Which of the crystals that contain arsenic has the band gap we are after

Among 10 crystals that contain arsenic, I looked for one with a band gap of 1.63 eV, within 0.09 eV, calculating one at a time with HSE06 in VASP 6.6.1. These calculations start from structures that had already been relaxed with r2SCAN. Each candidate's mean atomic mass was known in advance:

| candidate | structure | mean atomic mass (u) |
|---|---|---|
| Ga3AsP2O12 | C2 | 29.89 |
| Zn3Ga3Sb2AsS3 | Cm | 68.33 |
| Al4InAs4N | R3m | 53.64 |
| BaSrAs2O6 | Cm | 47.08 |
| B3SbAsP | Cm | 43.35 |
| Ga5InAs2N4 | P3m1 | 55.78 |
| CdSnAs2 | I-42d | 95.24 |
| AlAs | zinc blende | 50.95 |
| BeSn2PbAs4 | I-4 | 94.17 |
| GaIn4As5 | Imm2 | 90.36 |

Among crystals that contain arsenic, a higher mean atomic mass has mostly gone with a smaller band gap in earlier results. That steered which candidate I picked next. The first candidate was BaSrAs2O6, and its band gap came out as 2.31 eV. Too high, so I picked Ga5InAs2N4, whose mean atomic mass of 55.78 u is higher. Its result was 0.00 eV. Drawing a straight line through the last two points suggests a mean atomic mass of roughly 49.64 u. The closest remaining candidate is AlAs, at 50.95 u, which gave 2.12 eV. A linear estimate from the last two results gives a mean atomic mass of about 52.07 u. The nearest candidate still left was Al4InAs4N (53.64 u), which gave 0.00 eV. The search has come to an end without a match. Going by the results so far and the rule that guided the search, the crystal we want should have a mean atomic mass between 50.95 u and 53.64 u, but none of the untried candidates falls in that range. The closest I got was AlAs, at 2.12 eV.